Calculations with PET-OMAD-S+D3(BJ) in UPET were run on 14 crystals of three elements, one at a time, to find one whose maximum zone-centre phonon frequency without LO shift reached 598 cm⁻¹ within 30 cm⁻¹.

Earlier calculations had given the bulk modulus for every candidate. These values are listed below.

```
candidate         bulk modulus (GPa)
GaIn2Sb3 (Imm2)                46.96
ZnSiN2 (R3m)                  191.50
Al2AsP (P3m1)                  82.93
BaHfS3 (P4mm)                  83.67
ScIn2N3 (Cmc2_1)              144.19
Si7SnC8 (R3m)                 205.43
Li5AgCl6 (C2/m)                42.84
ScSbSe3 (R3m)                  42.93
Ga2SbAs (P-4m2)                61.91
Ga4InSb5 (I-4m2)               51.62
Zn4Te3Se (Pmm2)                57.29
CuSbTe2 (Pnma)                 46.01
Mg3Te2Se (P3m1)                40.67
MgZnSe2 (P6_3mc)               56.94
```

For crystals of three elements, earlier results showed bulk modulus and maximum zone-centre phonon frequency without LO shift rising together: where the bulk modulus was higher, the maximum zone-centre phonon frequency without LO shift was mostly higher as well. The candidates were chosen accordingly.

1. The first crystal calculated was Si7SnC8, with a result of 919 cm⁻¹.
2. The last result was above the target. Next was ScIn2N3, chosen for its lower bulk modulus of 144.19 GPa, and it gave 606 cm⁻¹.

That matched the target of 598 cm⁻¹ within the tolerance, and the search among crystals stopped here.